Search over biaxial strain in the (0001) plane for a set maximum zone-centre phonon frequency without LO shift of VB2 (P6/mmm)

The maximum zone-centre phonon frequency without LO shift of VB2 (P6/mmm) should come to 911.61 cm⁻¹ (tolerance 7.00 cm⁻¹). The biaxial strain in the (0001) plane is varied, and each setting is calculated with MACE-MPA-0 in MACE 0.3.16. The available settings are -3, -2, -1 and 0 %, and no others can be run.

The first setting tried is -2 %, which gives 963.06 cm⁻¹. Too high so far, and one run does not show which way to go. A second run at 0 % gives 890.80 cm⁻¹. The last two runs, joined by a straight line, put the target near -0.6 %. Next is -1 %, the nearest available, with 925.49 cm⁻¹. Result: no setting found. The target, 911.61 cm⁻¹, lies between what -1 % and 0 % give. These two are neighbours and both fall outside the tolerance. Of the two, -1 % is closer, at 925.49 cm⁻¹. A linear estimate places the target near -0.6 %.

For reference, here is the full list of runs so far, oldest first.

| strain (%) | max. phonon at Γ, no LO shift (cm⁻¹) |
|---|---|
| -2 | 963.06 |
| 0 | 890.80 |
| -1 | 925.49 |